The question addressed here was at which share of Se replaced by S the volume per atom of Se (P3_121) would equal 24.169 Å³ to within 0.040 Å³. It was answered with PBE+D3(BJ) calculations in GPAW 26.7.0. The grid of settings comprised 0, 11.1, 44.4, 77.8 and 100 % only.

The search began at 44.4 %, where the value was 23.587 Å³. The result fell short of the target. With only one point available, the direction of change was unknown, and a further run at 100 % gave 23.320 Å³. The direction was therefore reversed, and the run at 11.1 % gave 24.046 Å³. Since the previous step was in the correct direction but too small, a run at 0 %, further along, was carried out. It yielded 24.185 Å³. The value was within the tolerance, and the search was complete after four runs.